Sought is the one among 13 films with (110) faces whose work function equals 4.103 eV within 0.040 eV. Each candidate is calculated in turn with PBEsol using the unnamed plane-wave code. The table below lists the mean nearest-neighbour distance of each candidate, taken from earlier calculations.

```json
[
  {"candidate": "Cu2AuSn3(110)", "crystal structure": "C2/m", "film": "8.2 Å", "mean nearest-neighbour distance (Å)": 2.6002},
  {"candidate": "Ti3Sn(110)", "crystal structure": "Fm-3m", "film": "4.6 Å", "mean nearest-neighbour distance (Å)": 2.6545},
  {"candidate": "MnFeCo2Ni2Pt2(110)", "crystal structure": "–", "film": "8 Å, Fe at the surface", "mean nearest-neighbour distance (Å)": 2.4496},
  {"candidate": "Ti2GaPt2Sb(110)", "crystal structure": "I-42d", "film": "10.7 Å", "mean nearest-neighbour distance (Å)": 2.5382},
  {"candidate": "CoNiCu(110)", "crystal structure": "I4mm", "film": "5.2 Å", "mean nearest-neighbour distance (Å)": 2.4069},
  {"candidate": "Cu7Ag2(110)", "crystal structure": "–", "film": "11 Å, Ag at the surface", "mean nearest-neighbour distance (Å)": 2.5047},
  {"candidate": "AlPd(110)", "crystal structure": "P2_13", "film": "3.4 Å", "mean nearest-neighbour distance (Å)": 2.4427},
  {"candidate": "RuO2(110)", "crystal structure": "Pa-3", "film": "5.1 Å", "mean nearest-neighbour distance (Å)": 1.8787},
  {"candidate": "ScPdSb(110)", "crystal structure": "half-Heusler", "film": "11.1 Å", "mean nearest-neighbour distance (Å)": 2.6605},
  {"candidate": "La3Sc2InCu6(110)", "crystal structure": "–", "film": "7 Å, Sc at the surface", "mean nearest-neighbour distance (Å)": 2.8168},
  {"candidate": "Zr3AlIn2(110)", "crystal structure": "P4/mmm", "film": "6.5 Å", "mean nearest-neighbour distance (Å)": 2.9941},
  {"candidate": "Hf2TiC3(110)", "crystal structure": "I4/mmm", "film": "9.0 Å", "mean nearest-neighbour distance (Å)": 2.1882},
  {"candidate": "MnCoRhSi(110)", "crystal structure": "–", "film": "8 Å, Rh at the surface", "mean nearest-neighbour distance (Å)": 2.3938}
]
```

Earlier results for films with (110) faces show that those with a larger mean nearest-neighbour distance mostly have a smaller work function. This guides the choice of candidates.

First comes AlPd(110), whose work function comes out as 4.444 eV.

With the value above the target, Cu2AuSn3(110) is tried next for its larger mean nearest-neighbour distance of 2.6002 Å. The result is 4.447 eV.

The result for Cu2AuSn3(110) moved away from the target, against the rule of thumb, so the mean nearest-neighbour distance is not all that counts. The search continues. For ScPdSb(110), chosen for its larger mean nearest-neighbour distance of 2.6605 Å after a result that was too high, the calculation gives 3.932 eV.

With the value below the target, Ti3Sn(110) is tried next for its smaller mean nearest-neighbour distance of 2.6545 Å. The result is 4.109 eV.

That is close enough to 4.103 eV, so the search stops after four runs.